For Mn2FeSnC (P4/mmm), the aim is to locate the strain along [100] under uniaxial stress at which the net spin moment per atom equals 0.78 μB within 0.01 μB. The runs below were done with PBEsol in SIESTA. Atomic positions and cells were taken from a prior relaxation with PBE. For this question the available runs cover -1.5, 0, +1.5 and +3 % only.

At 0 %, the starting point, the calculation yields 0.72 μB. That falls short of the target, but one run alone does not reveal the direction to take. A second run at -1.5 % yields 0.67 μB.

Taking a straight line through the previous two runs, the target falls at about +1.8 %, and the closest setting that can be used, +1.5 %, produces 0.77 μB. The value is close enough to the target of 0.78 μB, which ends the search after three runs.

Below, the same runs are set out one per row, following the order in which they were made.

<table>
<tr><th>strain (%)</th><th>net moment per atom (μB)</th></tr>
<tr><td>0</td><td>0.72</td></tr>
<tr><td>-1.5</td><td>0.67</td></tr>
<tr><td>1.5</td><td>0.77</td></tr>
</table>